On the strain along [010] under uniaxial stress required for a prescribed uniaxial stress of Ge8Se7S (Pm)

This section determines the strain along [010] under uniaxial stress at which the uniaxial stress of Ge8Se7S (Pm) equals 1.129 GPa to within 0.100 GPa, using rev-vdW-DF2 calculations in VASP. Calculations can be carried out only at -2.4, -1.2, +1.2 and +2.4 %.

At +1.2 %, the first calculation yields 0.578 GPa.

The current value is too low. It is known that more stretching needs more tensile stress. The search therefore moves to +2.4 %, which yields 1.148 GPa.

This value meets the target of 1.129 GPa within the tolerance, and no further run is needed.